This brief seeks the biaxial strain in the (0001) plane that brings the mean nearest-neighbour distance of Ge7Sn (P3m1) to 2.5029 Å within 0.0010 Å, using PBEsol in GPAW 26.7.0. Only the following settings can be calculated: 0, +1, +2 and +3 %.

Starting at +3 % gives 2.5068 Å.

The value so far is too high. Since stretching a crystal usually moves its atoms apart, the next setting is +2 %, which gives 2.5002 Å.

Neither +2 % nor +3 %, adjacent among the available settings, lands within the tolerance of the target value, though 2.5029 Å lies between their results. Closest: +2 %, giving 2.5002 Å. Interpolating linearly gives roughly +2.4 %.